Finding the strain along [100] under uniaxial stress that gives AlAgTe2 (Pm) a desired volume per atom

At which strain along [100] under uniaxial stress does the volume per atom of AlAgTe2 (Pm) come to 27.08 Å³, within a tolerance of 0.01 Å³? To answer this, a series of PBEsol calculations was run in the unnamed plane-wave code. Calculations are available only at -1.5, 0, +1.5 and +3 %, so the answer can be given only in terms of these settings.

At 0 %, the initial run produces 26.93 Å³. It is established that stretching a crystal usually gives it more volume. As the value found up to this point is too low, the search continued at +1.5 %, where the calculation gave 27.00 Å³. From a straight line through the last two results, the target should be reached at about +3.2 %, and the run at the nearest available setting, +3 %, yields 27.08 Å³. The result is thus within the tolerance, which concludes the search after three runs.